Finding the strain along [001] under uniaxial stress that gives HfNb2MoC4 (C2/m) a target uniaxial stress

Here I determine, with PBEsol calculations in VASP, the strain along [001] under uniaxial stress at which HfNb2MoC4 (C2/m) has a uniaxial stress of -5.3 GPa within 0.7 GPa. I could only run the calculations at -1.5, -0.75, +0.75 and +1.5 %.

I start at +0.75 %, which gives 3.1 GPa. Because more stretching needs more tensile stress and the current value is too high, the next setting to try is -1.5 %. It gives -6.7 GPa. Since the target falls between the runs at -1.5 % and +0.75 %, I run next at -0.75 % in between and get -3.3 GPa. The closest result I obtained is -6.7 GPa, for -1.5 %. It is not within the tolerance of the target. The neighbouring settings -1.5 % and -0.75 % bracket -5.3 GPa, and a straight line between their results crosses it at about -1.19 %.